### Finding the biaxial strain in the (001) plane that gives ZnHg2Te3 (C2) a target mean nearest-neighbour distance

The goal is a mean nearest-neighbour distance of 2.7020 Å, within 0.0006 Å, for ZnHg2Te3 (C2), and the setting we vary is the biaxial strain in the (001) plane. All runs use RPBE+D3 in GPAW 26.7.0. The calculations can only be carried out at -1, 0, +1 and +2 %, so the answer has to come from among these settings.

Starting from 0 %, the result is 2.6980 Å.

Our current value is too low. Physics points the way here: stretching a crystal usually moves its atoms apart. Following that, we moved to +2 % and obtained 2.7035 Å.

A linear estimate based on the last two runs suggests about +1.5 %, so the next run is at +1 %, which comes out at 2.7007 Å.

The search ends without a setting that meets the tolerance. The target of 2.7020 Å lies between the results for the neighbouring settings +1 % and +2 %, but neither comes close enough. The nearer of the two is +1 %, with 2.7007 Å, and a straight line between the two results reaches the target at about +1.5 %.